This search looks for the strain along [001] under uniaxial stress at which the volume per atom of Cd3Te2Se (Cm) hits 32.16 Å³ to within 0.01 Å³, using PBEsol as implemented in VASP. Calculations can be done at -1, -0.5, 0, +0.5 and +1 %, and at no other setting.

At 0 % the result is 32.11 Å³.

Our last value was too low, and since stretching a crystal usually gives it more volume, we know where to look next. The run at +1 % gives 32.17 Å³.

This is within the tolerance, and the search is complete after two runs.